**Search for a chosen ionisation energy among films with (100) faces that contain phosphorus**

The search looks among 11 films with (100) faces that contain phosphorus for one with an ionisation energy of 5.82 eV, within 0.04 eV. Each candidate is calculated in turn with HSE06@PBE in GPAW. The calculations used structures relaxed beforehand with PBE. Earlier calculations provide the band gap of all candidates. They are collected in the table below.

\begin{tabular}{lrrr}
\hline
candidate & crystal structure & film & band gap (eV) \\
\hline
Al3Ga2As3P2(100) & Imm2 & 4.0 Å & 2.61 \\
Al2Ga3AsP4(100) & Imm2 & 3.9 Å & 2.72 \\
Ga2AsP(100) & C2/m & 6.6 Å & 2.18 \\
Al5P4N(100) & Imm2 & 3.7 Å & 2.91 \\
Ga6AsP5(100) & C2 & 17.6 Å & 1.70 \\
LiBeP(100) & P4/nmm & 9.0 Å & 2.02 \\
GaPSe4(100) & I-4 & 12.0 Å & 2.21 \\
KLi2PS4(100) & I-42m & 16.3 Å & 3.48 \\
Al2Ga3As3P2(100) & Imm2 & 4.0 Å & 2.57 \\
GaPO4(100) & I-4 & 10.0 Å & 4.96 \\
Al2GaP3(100) & I-4m2 & 3.9 Å & 3.02 \\
\hline
\end{tabular}

Earlier results for films with (100) faces that contain phosphorus suggest a rule. A larger band gap mostly comes with a higher ionisation energy. Candidates were chosen with this in mind.

The search starts with Al2GaP3(100). The result is 6.40 eV. The result is too high. The next crystal, Al3Ga2As3P2(100), has a smaller band gap of 2.61 eV. It yields 6.07 eV. A straight line through the two latest results points to a band gap near 2.30 eV. GaPSe4(100) has a band gap of 2.21 eV, the closest among those left. The result is 6.45 eV. The value for GaPSe4(100) moved away from the target, against expectation. The band gap is therefore not the whole story. The search goes on. As the result is too high, we proceed to LiBeP(100), whose band gap of 2.02 eV is smaller. The calculation gives 4.82 eV. This falls short of the target. Ga2AsP(100) is chosen next, since its band gap of 2.18 eV is larger. The result is 5.82 eV. This is the crystal that was looked for. No further crystals were checked.